Target: a volume per atom of 14.409 Å³ for HfWO5 (Pmn2_1), within 0.030 Å³. Setting varied: biaxial strain in the (100) plane. Each run is calculated with r2SCAN in VASP. Only the settings -1, 0, +1 and +2 % are supported for runs.

At 0 %, the first run yields 14.203 Å³. +2 % is chosen next because the value is too low and stretching a crystal usually gives it more volume. The calculation returns 14.595 Å³. A straight line through the last two runs reaches the target at about +1.1 %. The nearest available setting is +1 %, which gives 14.398 Å³. The target of 14.409 Å³ is met within the tolerance after three runs.

The complete sequence of runs, as performed, is given in the table that follows.

```
strain (%)  volume per atom (Å³)
0                         14.203
2                         14.595
1                         14.398
```